Selection of a crystal of prescribed effective electron mass from crystals of space group P4/nmm

The target is an effective electron mass of 0.21 mₑ ± 0.02 mₑ. Among 9 crystals of space group P4/nmm, candidates are calculated one by one using rev-vdW-DF2 (Quantum ESPRESSO 7.5). Previously calculated minimum direct gaps for all candidates are as follows.

| candidate | minimum direct gap (eV) |
|---|---|
| BaGeCl4 | 2.9 |
| MgCdO2 | 1.4 |
| BaSnO2 | 2.3 |
| SrPbF4 | 4.2 |
| BiIO | 1.7 |
| CaPbF4 | 4.3 |
| CaPbCl4 | 3.3 |
| BaPbF4 | 4.2 |
| SnPbO2 | 1.7 |

Among crystals of space group P4/nmm, previous calculations indicate that those with a larger minimum direct gap mostly have a larger effective electron mass, which is used to select the next candidate. For SrPbF4, the first candidate, the calculated effective electron mass is 0.65 mₑ. This is above the target, so the next candidate has a smaller minimum direct gap: BiIO, with a minimum direct gap of 1.7 eV. It gives 0.26 mₑ. From a linear fit to the last two results, the target corresponds to a minimum direct gap near 1.4 eV. MgCdO2, at 1.4 eV, is calculated next: 0.22 mₑ. As this result lies within tolerance of the target value, this crystal is the one sought.